Which thickness of a film with (311) faces brings the work function of InPt3 (Cu3Au type) to 4.988 eV within 0.003 eV? Runs with PBEsol in the unnamed code answer this. Calculations exist for 3.6, 4.8, 6 and 7.2 Å and for no other settings.

We start at 4.8 Å. The result is 4.900 eV.
That is too low. We need a second point to see the trend and choose 7.2 Å. The result is 4.989 eV.
The value is close enough. The search ends after two runs.